Calculations with PET-OMat-S in UPET 0.3.1 are used to find the pressure that brings the volume per atom of InCd2Ag4Pd (R-3m) to 18.9 Å³ within 0.1 Å³. Only the following settings can be evaluated: 0, 1.5, 3, 4.5 and 6 GPa.

The starting point is 3 GPa. The result there is 18.3 Å³. The value so far is too low. Since pressure lowers the volume per atom, the next run uses 0 GPa, which gives 18.9 Å³. This is within the tolerance of the target, and the search ends.